Calculations with PET-OMat-S in UPET are used to search 17 crystals that contain silicon for one whose elastic constant C13 comes to 52.38 GPa, allowing a deviation of 5.00 GPa, with one candidate calculated at a time.

As a starting point, the table below collects the formation energy of each candidate, as obtained in earlier calculations.

<table>
<tr><th>candidate</th><th>formation energy (eV/atom)</th></tr>
<tr><td>CoIrSi4 (P4/mmm)</td><td>-0.458</td></tr>
<tr><td>VCo6Si3Ge3 (P6mm)</td><td>-0.323</td></tr>
<tr><td>ZrSi6C7 (I-4m2)</td><td>-0.158</td></tr>
<tr><td>Hf3Co3SiGe2 (P-62m)</td><td>-0.687</td></tr>
<tr><td>MnFeCo6Si8 (R3)</td><td>-0.573</td></tr>
<tr><td>CoNi4Si10 (I4/m)</td><td>-0.390</td></tr>
<tr><td>Si2Ge2Sn (R3m)</td><td>0.098</td></tr>
<tr><td>TiCo6Si6 (P6/mmm)</td><td>-0.566</td></tr>
<tr><td>Pd2Ir2SiGe (P3m1)</td><td>-0.333</td></tr>
<tr><td>SiC5N8 (R-3m)</td><td>0.949</td></tr>
<tr><td>Fe2Ni2Pd5Si (P4/mmm)</td><td>-0.088</td></tr>
<tr><td>ZrSi5C6 (P3m1)</td><td>-0.126</td></tr>
<tr><td>Si14GeC (P3m1)</td><td>0.138</td></tr>
<tr><td>ZrNiSi4 (R-3m)</td><td>-0.395</td></tr>
<tr><td>Co3Ni5Si2Ge2 (P3m1)</td><td>-0.321</td></tr>
<tr><td>HfTaRu4Si4 (P4/mmm)</td><td>-0.529</td></tr>
<tr><td>SrSi2 (CdI2 type)</td><td>-0.359</td></tr>
</table>

For crystals that contain silicon, earlier results indicate that a higher formation energy mostly comes with a lower elastic constant C13. This relation is used to direct the search.

1. The search opens with Hf3Co3SiGe2, for which the elastic constant C13 comes to 134.08 GPa.
2. The result lies above the target, so the next candidate should have a higher formation energy. This is Fe2Ni2Pd5Si, whose formation energy is -0.088 eV/atom, and it yields 137.30 GPa.
3. The result for Fe2Ni2Pd5Si moved away from the target, contrary to the rule of thumb, which shows that the formation energy is not all that counts. The search nevertheless continues. With the value too high, the next choice is SiC5N8, which has a higher formation energy of 0.949 eV/atom and gives 50.49 GPa.

With this result, the crystal in question is identified as the one that was sought, after three runs in total.